The task is to determine the pressure that brings the band gap of Zn4SeS3 (P3m1) to 3.17 eV within 0.01 eV. All runs use GLLB-SC in GPAW. The geometries used here come from an earlier relaxation with PBEsol. Calculations can be carried out for 0, 1.5, 3 and 4.5 GPa only, and at no other setting.

Starting at 0 GPa, the calculation gives 2.90 eV.

The extreme setting used first gave a value below the target, so the search continues on one side only, with 1.5 GPa. The result is 3.00 eV.

Drawing a straight line through the last two points puts the target near 4.0 GPa. The run at 4.5 GPa, the closest available setting, gives 3.17 eV.

The result meets the target of 3.17 eV within tolerance. The search ends after three runs.